Which of 11 crystals that contain niobium has a formation energy of -2.75 eV/atom, within 0.10 eV/atom? The formation energy is calculated with PBEsol in Quantum ESPRESSO, one candidate at a time.

The mean nearest-neighbour distance of each candidate is known from earlier calculations, as listed below.

```
candidate	structure	mean nearest-neighbour distance (Å)
Hf2NbCN2	Immm	2.23
ZrTiNb4Si12	P2	2.56
Nb3Fe	Fm-3m	2.72
Ti2NbCN2	Imm2	2.11
TaNb4N5	R-3m	2.18
ZrTi3NbN5	I4mm	2.10
TaNbO5	Pmc2_1	1.86
TiNbMo	I4mm	2.71
TaNb4N5	Cm	2.21
NbVO4	I4_1md	1.95
Nb2CoO6	C2/m	1.86
```

Guiding the choice is a trend from earlier results for crystals that contain niobium: those with a larger mean nearest-neighbour distance mostly have a higher formation energy.

Starting with Hf2NbCN2 gives -1.49 eV/atom. That is too high, so a crystal with a smaller mean nearest-neighbour distance is next: TaNbO5, whose mean nearest-neighbour distance is 1.86 Å. It gives -2.72 eV/atom. The search ends here, after two runs: this crystal meets the target, -2.75 eV/atom.